Selecting a crystal from the crystals of space group Pm-3m by its elastic constant C12

The aim was to identify, among 14 crystals of space group Pm-3m, a crystal whose elastic constant C12 is 149.19 GPa to within 6.00 GPa, with each candidate calculated in turn by MACE-MPA-0 in MACE.

Table entries below give the mean nearest-neighbour distance of each candidate as known from earlier calculations.

```
candidate	mean nearest-neighbour distance (Å)
ZnCo3N	2.02
Hf4CN3	2.27
Ga3InB	2.43
Fe4P	2.21
Hf3NbO8	2.19
Cu3HgC	2.17
Ba4Se3S	3.31
Ca3SnO	2.64
Hf3InN4	2.29
ZrTi3N4	2.18
ZrV3N4	2.13
Ni3HgC	2.09
Na3TlTe3	3.17
TaMo3C4	2.20
```

Among crystals of space group Pm-3m, a larger mean nearest-neighbour distance has mostly gone with a lower elastic constant C12 in earlier results, and the choice of candidates is guided by this. The first candidate is Hf3NbO8, with a calculated elastic constant C12 of 105.22 GPa. The value lies below the target, and the next candidate, Ni3HgC, has a smaller mean nearest-neighbour distance of 2.09 Å. It yields 131.14 GPa. A linear estimate from the last two results places the target near a mean nearest-neighbour distance of 2.02 Å. The closest remaining candidate is ZnCo3N, with 2.02 Å. It gives 153.35 GPa. The search therefore ends with this crystal, which is the one that was sought.